The task was to determine at which pressure PtMo3 (Pm-3n) has a density of states near the Fermi level of 0.92 states/eV per atom to within 0.01 states/eV per atom. I answered it with r2SCAN runs in VASP. The available settings are limited to 0, 5, 10 and 20 GPa, and I have no runs at any other value.

I began with a run at 0 GPa, which gave 1.03 states/eV per atom. I started at the end of the available range and got a value that was too high. That leaves only the settings on one side, and I continued with 5 GPa, which gave 1.00 states/eV per atom. The linear estimate from the two latest runs is 18.3 GPa. Taking the nearest setting, 20 GPa, I obtained 0.92 states/eV per atom. The result lies within the tolerance of the target, so no further runs are needed.